The aim was to find which of 15 crystals that contain indium had a band gap of 0.775 eV, within 0.100 eV. The band gap was calculated with rSCAN in VASP 6.6.1 for one candidate at a time. The calculations used structures that had previously been relaxed with PBEsol.

The candidates are listed below together with their mean atomic mass, which was known in advance.

| candidate | structure | mean atomic mass (u) |
|---|---|---|
| Sc3GaIn2N6 | Cm | 43.2 |
| GaIn | CsCl type | 92.3 |
| Sc4InN5 | I4/m | 36.5 |
| InTlTeSe | Ima2 | 131.4 |
| In10SbAs6P3 | P1 | 90.6 |
| InFe4AgO8 | F-43m | 41.0 |
| Mg2Al3InO8 | Cm | 26.6 |
| Al2Ga5InSb8 | Cm | 93.2 |
| In5As3P2 | C2 | 86.1 |
| AlInO3 | R32 | 38.0 |
| InAgAu4Sn6 | P3m1 | 143.6 |
| AlIn3N4 | Cm | 53.4 |
| InNiAg | P3m1 | 93.8 |
| InCuAu2Sn4 | Pmn2_1 | 130.9 |
| InB5As3N3 | Cm | 36.3 |

Earlier results for crystals that contain indium showed that those with a higher mean atomic mass mostly had a smaller band gap, and this guided the choice of candidates.

The first candidate was InAgAu4Sn6, whose band gap came out as 0.000 eV. To raise the result, a candidate with a lower mean atomic mass was selected, namely InCuAu2Sn4 (130.9 u). It gave 0.000 eV. As the value fell short of the target, the next candidate was Al2Ga5InSb8, whose mean atomic mass was lower at 93.2 u. The result was 0.258 eV. The value lay below the target, so the search moved to a lower mean atomic mass. For In5As3P2, with 86.1 u, the calculation gave 0.451 eV. Being too low, the result led to the choice of Sc3GaIn2N6, a crystal with a lower mean atomic mass of 43.2 u, which yielded 2.429 eV. Being too high, the result led to the choice of AlIn3N4, a crystal with a higher mean atomic mass of 53.4 u, which yielded 0.773 eV. This crystal matched the target of 0.775 eV, and the search ended after six runs.